Target: mean nearest-neighbour distance of AlGa2As2P (Pm) equal to 2.418 Å, tolerance 0.002 Å. Variable: biaxial strain in the (001) plane. Method: GFN1-xTB. Program: tblite. Runs are available only at the following settings: -2, -1, 0, +1 and +2 %.

The first run is made at 0 % and gives 2.429 Å. As stretching a crystal usually moves its atoms apart, a value that is too high indicates on which side to continue. The next run uses -1 % and yields 2.418 Å. This meets the target within the tolerance, which concludes the search.